# Which biaxial strain in the (0001) plane sets the volume per atom of AlGaB2N4 (P3m1) to a given value

Calculations with PBEsol in VASP were used to find the biaxial strain in the (0001) plane at which the volume per atom of AlGaB2N4 (P3m1) is 7.72 Å³, within 0.03 Å³. Only -4.5, -3, -1.5 and 0 % can be run, and nothing in between.

The initial calculation at 0 % gives 8.36 Å³. The value so far is too high. Since stretching a crystal usually gives it more volume, the next setting to try is -3 %, which gives 7.94 Å³. Fitting a line through the last two results puts the target near -4.6 %. I ran the nearest setting, -4.5 %: 7.73 Å³. This meets the target within the tolerance. Total: three runs.